Matching a required formation energy within crystals that contain bismuth

Candidates are taken from 13 crystals that contain bismuth and calculated one by one with the unnamed plane-wave code at the rVV10 level, until one has a formation energy within 0.010 eV/atom of −0.275 eV/atom.

The volume per atom of each candidate is known from earlier calculations:

```
candidate	structure	volume per atom (Å³)
GeBiSbTe4	R-3m	33.23
BiTeS2	C2	30.56
SnBiSbTe4	R-3m	34.79
BiSbTeSe2	R3m	30.96
Ge2BiSbTe5	P3m1	32.44
BiBrO	P4/nmm	21.73
Ga3GeBiTe7	P3m1	30.07
BiSbS3	C2/m	26.26
Ge2BiSbSe5	R3m	27.55
Bi8Te9	R-3m	36.23
GeBi2Se4	R3m	29.08
SnBiBr	P3m1	31.19
BiSb3Te6	Pm	34.70
```

The choice of the next candidate follows a trend seen in earlier results for crystals that contain bismuth: a larger volume per atom mostly comes with a higher formation energy. Candidate 1: Bi8Te9, result −0.202 eV/atom. Above target. A candidate with a smaller volume per atom is taken: SnBiSbTe4, volume per atom = 34.79 Å³, giving −0.214 eV/atom. A straight line through the last two results puts the target at a volume per atom of about 27.47 Å³. Of the candidates left, Ge2BiSbSe5 comes nearest, at 27.55 Å³, and it gives −0.269 eV/atom. This crystal fits the search, which ends after three runs.